### Search for the biaxial strain in the (100) plane that gives Ti2Mo2CN (Imm2) a target strain normal to the plane

The question is at which biaxial strain in the (100) plane the strain normal to the plane of Ti2Mo2CN (Imm2) reaches -0.614 %, within 0.090 %. Calculations with PET-OMat-S in UPET 0.3.1 answer it. Calculations can be performed at -1.6, -0.8, +0.8 and +1.6 % and at no other setting.

The first setting is -1.6 %. It yields 0.955 %.
The last result was too high. It follows from physics that a crystal that is stretched in a plane usually gets thinner across it. The search accordingly proceeds to +0.8 %. The run gives -0.450 %.
Moving on in the same direction, the next run is at +1.6 %. The result is -0.909 %.
The settings +0.8 % and +1.6 % are neighbours in the range. The target of -0.614 % lies between their results. Neither result is within the tolerance. The closer one is +0.8 %, with -0.450 %. A straight line between the two results reaches the target at about +1.09 %.